This search goes through 15 crystals of three elements to find one with a refractive index of 1.5, within 0.1. Candidates are calculated one by one with PBEsol, using Quantum ESPRESSO 7.5. Earlier calculations give the band gap of each candidate, as listed below.

| candidate | structure | band gap (eV) |
|---|---|---|
| Ca2BiI | P3m1 | 1.445 |
| Ca4Te3Se | Pm-3m | 1.417 |
| KAgO2 | Cmcm | 1.055 |
| AlBP2 | R3m | 0.348 |
| NbCu3S4 | P-43m | 1.648 |
| SiGeO4 | P2_12_12 | 3.345 |
| BaZrO3 | cubic perovskite | 3.163 |
| Na2MoO4 | spinel | 4.449 |
| K2BaS2 | P-3m1 | 2.686 |
| LiZnP | half-Heusler | 1.144 |
| NaInS2 | R-3m | 1.785 |
| K3ZnH5 | I4/mcm | 3.518 |
| Al3AsP2 | P3m1 | 1.213 |
| Hg3PbF8 | Pm-3m | 1.623 |
| Rb4ClF3 | Pm-3m | 5.135 |

Among crystals of three elements, a larger band gap mostly goes with a lower refractive index, as earlier results show. We use this to choose among the candidates. First, Na2MoO4 is calculated. The result is a refractive index of 1.7. The value exceeds the target, so a crystal with a larger band gap comes next. For Rb4ClF3, with 5.135 eV, the result is 1.5. The result lies within the tolerance around the target, which makes this crystal the answer to the search.